This protocol describes a search for the share of Ta replaced by V at which the lattice parameter a of TaN (WC type) equals 2.910 Å within 0.010 Å. All runs use LAK in VASP. For this question, only the settings 0, 33.3, 66.7 and 100 % are open to us in the runs.

We start at 100 % and obtain 2.754 Å. We started at the edge of the range of settings, and the value obtained there falls short of the target. This leaves only one side open. The second step therefore takes 66.7 %, and the calculation returns 2.838 Å. From a linear estimate through the two most recent runs, the target should lie at about 38 %. The next run is at 33.3 %, the nearest available setting, and gives 2.907 Å. The target is reached within the tolerance after three runs, and the search is complete.

The following table summarises the runs in the sequence in which they were performed.

```
share replaced (%)	a (Å)
100	2.754
66.7	2.838
33.3	2.907
```